We want to find, among 13 crystals that contain selenium, one with a product of resistivity and mean free path of 13.48 ×10⁻¹⁶ Ω m², give or take 0.50 ×10⁻¹⁶ Ω m². I calculate the product of resistivity and mean free path with PBEsol in the unnamed plane-wave code for one candidate after the other. The table below lists the Fermi velocity for each candidate, taken from earlier calculations.

| candidate | structure | mean Fermi velocity (×10⁵ m/s) |
|---|---|---|
| NaTiSe2 | R-3m | 2.9 |
| VSe | WC type | 3.1 |
| ScSe | NiAs type | 3.7 |
| InSe | rock salt | 8.7 |
| ScSe | rock salt | 6.7 |
| Sc2SeS | R-3m | 4.2 |
| LaSe | rock salt | 6.7 |
| Sc2AsSe | R-3m | 5.8 |
| Sc2PSe | R-3m | 5.7 |
| RbSe2 | I4/mmm | 2.9 |
| PdTeSe | P3m1 | 5.9 |
| YSe | rock salt | 8.5 |
| Sc2GeSe | R-3m | 5.1 |

What helps here is that, for crystals that contain selenium, earlier results show a higher Fermi velocity mostly going with a smaller product of resistivity and mean free path. I picked candidates on that basis. First came Sc2GeSe. Its product of resistivity and mean free path came out at 32.38 ×10⁻¹⁶ Ω m². The result lies above the target. The next candidate was InSe, with a higher Fermi velocity of 8.7 ×10⁵ m/s, and it gave 10.52 ×10⁻¹⁶ Ω m². From the two latest results, a straight line suggests a Fermi velocity of roughly 8.2 ×10⁵ m/s. Among the remaining candidates, YSe is closest with 8.5 ×10⁵ m/s. Its result was 10.39 ×10⁻¹⁶ Ω m². Against the rule of thumb, YSe took the result further from the target. So the Fermi velocity is only part of the picture, and the search continues. Since the result is below the target, I moved to a lower Fermi velocity and took ScSe (rock salt) (6.7 ×10⁵ m/s), which gave 9.41 ×10⁻¹⁶ Ω m². The result for ScSe (rock salt) did not follow the rule of thumb and moved away from the target. The Fermi velocity is clearly not the only thing that matters, so I kept going. Since the result is below the target, I moved to a lower Fermi velocity and took Sc2PSe (5.7 ×10⁵ m/s), which gave 14.98 ×10⁻¹⁶ Ω m². The linear estimate from the last two results is a Fermi velocity of about 6.0 ×10⁵ m/s. The remaining candidate nearest to that is PdTeSe, at 5.9 ×10⁵ m/s, and it gave 13.31 ×10⁻¹⁶ Ω m². That matches the target of 13.48 ×10⁻¹⁶ Ω m² within the tolerance, so this is the crystal I was looking for. It took six runs to find it.